Data on HfN (rock salt): share of Hf replaced by Ti and the resulting mean nearest-neighbour distance

At which share of Hf replaced by Ti does the mean nearest-neighbour distance of HfN (rock salt) come to 2.18 Å, within 0.01 Å? Calculations with PBEsol in the unnamed plane-wave code are used to answer this. Calculations are available only at the following settings: 0, 25, 50, 75 and 100 %.

At 25 %, the first run yields 2.22 Å.

This is too high, and one run does not show which way to move, so a second run is made at 50 %. It gives 2.18 Å. As this falls within the tolerance, the search is complete.